Dependence of the mean nearest-neighbour distance of LiAlO2 (P4_12_12) on thickness of a film with (001) faces

Calculations with PBE in Quantum ESPRESSO 7.5 are used to find the thickness of a film with (001) faces at which the mean nearest-neighbour distance of LiAlO2 (P4_12_12) is 1.776 Å, within 0.002 Å. Only the settings 4.7, 6.3, 7.9 and 9.4 Å are accessible to the calculations.

At 4.7 Å, the first calculation yields 1.742 Å. The search began at an extreme of the available settings. The value obtained there was too low, which leaves only settings on one side. Of these, 7.9 Å is taken next and gives 1.768 Å. The last step was in the correct direction but too small. A further step to 9.4 Å yields 1.777 Å. Since this is within the tolerance, the search terminates here, having required three runs.